Question: what share of N replaced by C gives NbN (NiAs type) a volume per atom of 10.747 Å³, within 0.020 Å³? Runs at several settings with PBE in VASP answer it. Only the following settings can be run: 0, 12.5, 50, 87.5 and 100 %.

The first run, at 87.5 %, gives 11.169 Å³. Too high. One run alone does not tell which way to move, so a second run follows at 100 %, giving 11.238 Å³. A straight line through the last two runs reaches the target at about 11 %. The nearest available setting is 12.5 %, which gives 10.760 Å³. That is close enough to the target 10.747 Å³, and the search ends after three runs.